**Screening crystals that contain chlorine by band gap**

The goal here is to find, among 16 crystals that contain chlorine, a crystal with a band gap of 6.740 eV, within 0.200 eV. Each candidate is calculated separately with HSE06@PBE in GPAW 26.7.0. The crystal structures were relaxed beforehand with PBE+D3(BJ), a different method from the one used for these calculations. For every candidate, the mean atomic mass is already known. It is given in the following table.

<table>
<tr><th>candidate</th><th>structure</th><th>mean atomic mass (u)</th></tr>
<tr><td>ZrPCl</td><td>P3m1</td><td>53</td></tr>
<tr><td>CdHgCl4</td><td>P-4m2</td><td>76</td></tr>
<tr><td>Mg2Br3Cl</td><td>Cm</td><td>54</td></tr>
<tr><td>Bi4BrCl3O4</td><td>Amm2</td><td>91</td></tr>
<tr><td>SnNCl</td><td>P3m1</td><td>56</td></tr>
<tr><td>ZrHfBr7Cl</td><td>P1</td><td>86</td></tr>
<tr><td>Zr2Br7Cl</td><td>P1</td><td>78</td></tr>
<tr><td>BeBrCl</td><td>Pbam</td><td>41</td></tr>
<tr><td>YTaBr7Cl</td><td>P1</td><td>86</td></tr>
<tr><td>MgZnCl4</td><td>C2/m</td><td>39</td></tr>
<tr><td>YTaBr2Cl6</td><td>P1</td><td>64</td></tr>
<tr><td>MgCl2</td><td>R-3m</td><td>32</td></tr>
<tr><td>AlGaCl6</td><td>C2</td><td>39</td></tr>
<tr><td>CdCl2</td><td>P-3m1</td><td>61</td></tr>
<tr><td>ZrHfCl8</td><td>P-1</td><td>55</td></tr>
<tr><td>ZnCd3Br2Cl6</td><td>P3m1</td><td>65</td></tr>
</table>

We can narrow the search with a trend seen in earlier results for crystals that contain chlorine: those with a higher mean atomic mass mostly have a smaller band gap. We begin with CdCl2. Its band gap comes out as 4.780 eV. That is too low. Moving to a lower mean atomic mass, we take MgZnCl4, whose mean atomic mass is 39 u. Its result is 5.856 eV. Since the result is below the target, we look for a lower mean atomic mass. MgCl2, at 32 u, gives 6.933 eV. With a result this close to 6.740 eV, this crystal is the answer, found after three runs.